# The pressure that gives Li2HfF6 (P-31m) a chosen mean nearest-neighbour distance

For Li2HfF6 (P-31m), the mean nearest-neighbour distance depends on pressure. The aim is a value of 1.9585 Å, within 0.0060 Å. The calculations are done with r2SCAN in the unnamed plane-wave code. The settings at which a calculation may be performed are restricted to 0, 3, 6 and 9 GPa.

The search begins at 9 GPa. There the value is 1.9198 Å. So far the result was too low. It is known that pressure usually brings the atoms closer together. That pointed to 6 GPa as the next setting. The run gave 1.9430 Å. A linear estimate puts the target near 4.0 GPa. The nearest setting available is 3 GPa. There the result is 1.9709 Å. Here the search stops without success. The results for 3 GPa and 6 GPa lie on either side of 1.9585 Å. No setting sits between these two. Neither result falls within the tolerance. Of the two, 3 GPa is closer, giving 1.9709 Å. A linear estimate places the target near 4.3 GPa.